**Finding a crystal with a required minimum direct gap among crystals of three elements**

We wish to identify which of 14 crystals of three elements comes within 0.100 eV of a minimum direct gap of 6.185 eV. Each candidate is calculated separately in VASP 6.6.1 with r2SCAN. These calculations start from crystal structures that had been relaxed with PBEsol.

The following table lists the known mean atomic mass of each crystal.

| candidate | structure | mean atomic mass (u) |
|---|---|---|
| La2ZnO4 | I4/mmm | 58 |
| Zn2HgTe3 | I-4m2 | 119 |
| V2Te2O9 | Fdd2 | 39 |
| K6ZnS4 | P6_3mc | 39 |
| CaTiO3 | cubic perovskite | 27 |
| LiAg3O2 | Ibam | 60 |
| MgZn2Se3 | I-4m2 | 65 |
| Na2SnO3 | Cmcm | 35 |
| HfP2S6 | Fdd2 | 48 |
| CdBi2O6 | P-31m | 70 |
| Ga6AsP5 | C222 | 54 |
| AlPO4 | P2_1 | 20 |
| Si3SnO8 | Cmmm | 28 |
| SrCd2Sb2 | P-3m1 | 111 |

For crystals of three elements, earlier results suggest a simple rule: where the mean atomic mass is higher, the minimum direct gap is mostly smaller. We let this rule guide the search.

To begin with, we calculate Na2SnO3 and find a minimum direct gap of 2.592 eV.

Because this is too low, the next run is for CaTiO3, a crystal with a lower mean atomic mass (27 u). It yields 2.792 eV.

The result falls short of the target. Following the rule of thumb, we move to a lower mean atomic mass and calculate AlPO4, whose mean atomic mass is 20 u. The result is 6.166 eV.

With this result we have found the crystal we were looking for, and no further candidates need to be examined.